Among 8 crystals of space group R-3m, I searched for one with a shear modulus of 57 GPa, within 4 GPa. The calculations used r2SCAN+D3(BJ)-ATM in the unnamed plane-wave code, one candidate per run.

I looked up the mean nearest-neighbour distance for each candidate in earlier calculations. The table below lists them.

```
candidate   mean nearest-neighbour distance (Å)
GaS                                        2.33
ZnCl2                                      2.46
MgZn3Sn2O8                                 2.00
LiAlO2                                     1.95
Mg3ZnSn2O8                                 2.00
CdCl2                                      2.64
MgCl2                                      2.50
Ge3Sn3N8                                   1.97
```

The choice was guided by earlier results for crystals of space group R-3m. In those, a larger mean nearest-neighbour distance mostly came with a lower shear modulus.

1. The search began with GaS. That gives 22 GPa.
2. Too low, so I picked MgZn3Sn2O8, whose mean nearest-neighbour distance is smaller at 2.00 Å. Its result is 58 GPa.

So this is the crystal that meets 57 GPa.